### Value of biaxial strain in its plane giving a required minimum direct gap for AlGa5Se6 (single layer)

Which biaxial strain in its plane gives AlGa5Se6 (single layer) a minimum direct gap of 2.193 eV, within 0.030 eV? This is determined with PBE in GPAW. The available settings are limited to -1.5, -0.75, 0, +0.75 and +1.5 %.

A first run at 0 % yields 2.046 eV.

Too low, with no direction known from one run. A second run at -1.5 % yields 2.382 eV.

By a straight line through the last two runs, the target lies near -0.66 %. At -0.75 %, the nearest available setting, the result is 2.213 eV.

That is close enough to the target, so the search stops here.